### Ti3Ta3Cu2Ru4 (P-3m1): reaching a set volume per atom by adjusting biaxial strain in the (0001) plane

My target is a volume per atom of 15.09 Å³ for Ti3Ta3Cu2Ru4 (P-3m1), with a tolerance of 0.04 Å³. I vary the biaxial strain in the (0001) plane and calculate each setting with PET-OMAD-S in UPET. I can only run calculations at the following settings: -2.4, -1.2, 0, +1.2 and +2.4 %.

I started at 0 %, which gives 14.69 Å³.

The value so far was too low. Since stretching a crystal usually gives it more volume, I moved to +2.4 %, on the side this points to, and obtained 15.08 Å³.

This is within the tolerance, so I stopped the search after two runs.